# A hunt through crystals of three elements for a given bulk modulus

Among 11 crystals of three elements, we search for one with a bulk modulus of 125 GPa, within 6 GPa, calculating each candidate in turn with r2SCAN in the unnamed plane-wave code. The following table collects the volume per atom of each candidate, as known from earlier calculations.

| candidate | structure | volume per atom (Å³) |
|---|---|---|
| LiPd2Ge | Heusler | 13.7 |
| SrTiO3 | I4/mcm | 11.9 |
| Na3CuI4 | P-43m | 39.4 |
| CoIr2Sn3 | Cmmm | 18.8 |
| TiNiGe | half-Heusler | 14.8 |
| YSc3Cu4 | Im-3m | 17.9 |
| ScHfN2 | P4/mmm | 11.4 |
| Ba3Sn2O7 | I4/mmm | 15.5 |
| ZnGaAu | half-Heusler | 18.4 |
| VRuSi | half-Heusler | 15.3 |
| Ac2ZnHg | Heusler | 31.4 |

For crystals of three elements, earlier results link the two properties in opposite directions: where the volume per atom is larger, the bulk modulus is mostly lower. That pattern steers the search.

The search starts with ZnGaAu. Its bulk modulus is 97 GPa. Since the value lies below the target, we choose TiNiGe for its smaller volume per atom, 14.8 Å³. Its result is 160 GPa. Drawing a straight line through the latest two points, we expect the target at a volume per atom of about 16.8 Å³. YSc3Cu4, with 17.9 Å³, is the nearest choice and returns 89 GPa. A linear estimate places the target at a volume per atom of about 16.3 Å³. The candidate nearest to that is Ba3Sn2O7, at 15.5 Å³, and it gives 125 GPa. This is the crystal the search is after, found after four runs.